**Locating a crystal with a set band gap among films that contain indium**

Among 11 films that contain indium, one with a band gap of 1.04 eV (tolerance 0.04 eV) is sought. Candidates are calculated one by one using PBE in VASP. Table of mean nearest-neighbour distances for all candidates, taken from earlier calculations:

\begin{tabular}{lrrr}
\hline
candidate & crystal structure & film & mean nearest-neighbour distance (Å) \\
\hline
NbInO4(001) & P2/c & 7.8 Å & 1.94 \\
InTe(100) & I4/mcm & 8.6 Å & 2.99 \\
InTl(10-10) & R-3m & 4.0 Å & 3.13 \\
NaIn(001) & Fd-3m & 5.6 Å & 3.26 \\
GaInSb2(010) & Cm & 11.6 Å & 2.92 \\
GaInCu2O4(11-20) & P-3m1 & 6.4 Å & 1.89 \\
Ga3In2As5(11-20) & R3m & 6.3 Å & 2.52 \\
InN(11-20) & wurtzite & 3.6 Å & 2.07 \\
Ga2InN3(010) & Imm2 & 5.0 Å & 1.94 \\
InCuSeS(11-20) & P3m1 & 6.0 Å & 2.38 \\
SrIn2Pt(001) & Cmcm & 4.0 Å & 2.87 \\
\hline
\end{tabular}

The choice of candidates follows a trend seen earlier for films that contain indium. Where the mean nearest-neighbour distance is larger, the band gap is mostly smaller.

Ga3In2As5(11-20) is calculated first and gives 0.46 eV.

Below target. The next candidate, InN(11-20), has a smaller mean nearest-neighbour distance of 2.07 Å and returns 1.07 eV.

This crystal meets the target, and no further candidates need to be checked.